The task is to find an electron affinity of 5.22 eV, within 0.07 eV, among 10 films with (11-20) faces. Candidates are calculated one at a time using LDA in the unnamed code. The table lists the band gap for each candidate, taken from earlier calculations.

| candidate | crystal structure | film | band gap (eV) |
|---|---|---|---|
| Ga5AsP2N2(11-20) | R3m | 5.4 Å | 0.684 |
| MgSiO3(11-20) | R-3 | 9.4 Å | 3.744 |
| NaYAsBr(11-20) | R3m | 8.2 Å | 1.523 |
| SiGe3(11-20) | R3m | 11.8 Å, H-capped | 0.816 |
| CdPbTe2(11-20) | R-3m | 4.4 Å | 0.936 |
| Zn5Be15Se2S18(11-20) | – | 9 Å, Se at the surface | 2.324 |
| AlInP2(11-20) | R3m | 6.0 Å | 0.530 |
| Ga2AsP(11-20) | R3m | 5.8 Å | 0.154 |
| Ga2BiAs(11-20) | R3m | 4.2 Å | 1.035 |
| In2S3(11-20) | R-3 | 6.5 Å | 1.602 |

Among films with (11-20) faces, a larger band gap has mostly gone with a smaller electron affinity in earlier results, and the search uses this as a guide. First, Ga5AsP2N2(11-20): the result is 4.71 eV. Too low. The next choice is Ga2AsP(11-20), whose band gap of 0.154 eV is smaller, and its result is 5.21 eV. That meets the target of 5.22 eV within the tolerance. The search ends here, after two runs.